For SnO2 (Fd-3m), we want an electron affinity of 5.224 eV (within 0.008 eV) and ask which thickness of a film with (001) faces gives it. Calculations with PBEsol in VASP were used to find out. The calculations could be done at 4.5, 6.7, 9 and 11.2 Å only.

The first run, at 6.7 Å, gives 5.166 eV. The result is too low. With only one point the direction is unclear, so we checked 11.2 Å as well: 5.245 eV.

With the target between the values at 6.7 Å and 11.2 Å, the obvious next step is 9 Å, which lies in between: 5.221 eV. We stopped here, since this result is within the tolerance. In total the search took three runs.